### Biaxial strain in the (100) plane needed for a chosen density of states near the Fermi level in SrCaRu2O6 (I-42m)

Which biaxial strain in the (100) plane brings the density of states near the Fermi level of SrCaRu2O6 (I-42m) to 0.421 states/eV per atom within 0.006 states/eV per atom? Runs with PBE in VASP answer this. The search is limited to -1.5, 0, +1.5 and +3 %. Runs at other settings are not possible.

The first run, at 0 %, gives 0.461 states/eV per atom. This is too high. One run does not show which way to go, so we try +3 %. It gives 0.403 states/eV per atom. A straight line through the last two points gives about +2.1 %. The nearest available setting is +1.5 %. It yields 0.419 states/eV per atom. That matches 0.421 states/eV per atom within the tolerance, and the search is done.

The following table gives every run in sequence.

```
strain (%),DOS within 0.2 eV of the Fermi level (states/eV per atom)
0,0.461
3,0.403
1.5,0.419
```